At what biaxial strain in the (001) plane does Ti3NbSi2Ge2 (Pmm2) reach a density of 5.740 g/cm³, within 0.005 g/cm³? I addressed this with a series of PET-MAD-S 1.6 calculations in UPET 0.3.1. Calculations can be carried out only at the following settings: -0.8, 0, +0.8 and +1.6 %.

The first run, at 0 %, gave 5.808 g/cm³. The value obtained so far was too high. Since stretching a crystal usually lowers its density, I chose +0.8 % as the next setting, which gave 5.777 g/cm³.

A straight line through the last two runs reaches the target at about +1.75 %. The nearest available setting is +1.6 %, which gave 5.742 g/cm³. The result agrees with the target within the tolerance, and the search was complete after three runs.

All runs described above are collected below in the order in which they were made.

| strain (%) | density (g/cm³) |
|---|---|
| 0 | 5.808 |
| 0.8 | 5.777 |
| 1.6 | 5.742 |